Runs with PET-MAD-S 1.6+D3(BJ) in UPET 0.3.1 are made on 8 tellurium-doped crystals that contain sulfur, one candidate at a time, to find one with a substitution energy of 1.37 eV to within 0.03 eV. From earlier work, the change in volume per atom of each candidate is as follows.

```
candidate	crystal structure	defect	change in volume (%)
GaIn3Se2S2	P3m1	Te-doped, cell of 32 atoms	1.579
WSeS	P-6m2	Te-doped, cell of 24 atoms	3.394
Ga2SeS	P3m1	Te-doped, cell of 32 atoms	2.916
Sn4SeS7	Cm	Te-doped, cell of 24 atoms	3.633
Cd4Se3S	P-43m	Te-doped, cell of 32 atoms	2.012
Cd6Se5S	P3m1	Te-doped, cell of 36 atoms	1.143
HfSeS	P2_1/m	Te-doped, cell of 24 atoms	2.223
WMoSe2S2	P3m1	Te-doped, cell of 24 atoms	3.577
```

The choice is steered by earlier results for tellurium-doped crystals that contain sulfur, in which change in volume per atom and substitution energy mostly rise together, a larger change in volume per atom going with a higher substitution energy.

A first run on Te-doped WMoSe2S2 returns a substitution energy of 1.45 eV. Above target, hence a candidate with a smaller change in volume per atom: Te-doped WSeS, with 3.394 %, giving 1.38 eV. That matches the target of 1.37 eV. Search closed after two runs.